At which biaxial strain in the (11-20) plane does SiGe (wurtzite) attain a strain normal to the plane of 1.35 %, within 0.10 %? Tersoff calculations in LAMMPS 22 Jul 2025 address this. Within this study, simulations are restricted to -2.4, -1.2, +1.2 and +2.4 %.

The first run, at +1.2 %, gives −0.67 %.

At this stage the result is too low. It is known that a crystal that is stretched in a plane usually gets thinner across it. The search therefore moves to −2.4 %, which yields 1.38 %. The result agrees with the target of 1.35 % within the tolerance, and the search is complete.